### Adjustment of biaxial strain in the (001) plane toward a set density for AlGaInP3 (Imm2)

The aim was to find the biaxial strain in the (001) plane at which the density of AlGaInP3 (Imm2) reached 3.82 g/cm³, within 0.01 g/cm³. Calculations with PBEsol in VASP were used. Runs were possible only at 0, +1, +2 and +3 %.

The search started at +2 %, which gave 3.78 g/cm³.

It is known that stretching a crystal usually lowers its density. Because the current value was too low, +1 % was chosen next. It gave 3.82 g/cm³.

The tolerance was met at this point, and the search for 3.82 g/cm³ was complete.